# Searching crystals of four elements for a wanted value of Drude plasma energy

The target was a Drude plasma energy of 3.97 eV, with a tolerance of 0.08 eV, and the candidates were 9 crystals of four elements. Each run used r2SCAN+rVV10 in the unnamed plane-wave code and covered a single candidate. Earlier calculations had given the volume per atom for every candidate. These values are collected in the following table.

```json
[
  {"candidate": "TiAlNiCu", "structure": "F-43m", "volume per atom (Å³)": 12.8},
  {"candidate": "Al3NiIrRu", "structure": "P4mm", "volume per atom (Å³)": 12.7},
  {"candidate": "TiVCN", "structure": "R3m", "volume per atom (Å³)": 9.2},
  {"candidate": "Al3NiRhRu", "structure": "P4mm", "volume per atom (Å³)": 12.7},
  {"candidate": "TiAlCuIr", "structure": "F-43m", "volume per atom (Å³)": 13.8},
  {"candidate": "Al3NiPtRu", "structure": "P4mm", "volume per atom (Å³)": 13.0},
  {"candidate": "TiAlCuPt", "structure": "F-43m", "volume per atom (Å³)": 14.2},
  {"candidate": "TiTaCN", "structure": "R3m", "volume per atom (Å³)": 10.3},
  {"candidate": "TiAlCuRh", "structure": "F-43m", "volume per atom (Å³)": 13.7}
]
```

Among crystals of four elements, earlier results showed that the Drude plasma energy was mostly lower where the volume per atom was larger. The search followed this trend. A first run was made for Al3NiPtRu, giving 5.36 eV. The last value exceeded the target, so TiAlCuPt, with its larger volume per atom of 14.2 Å³, was calculated next, giving 1.86 eV. From the last two results, a linear estimate gave a volume per atom of about 13.5 Å³. Of those not yet calculated, TiAlCuRh was nearest at 13.7 Å³. It gave 3.92 eV. This crystal fell within the tolerance, so the search was complete after three runs.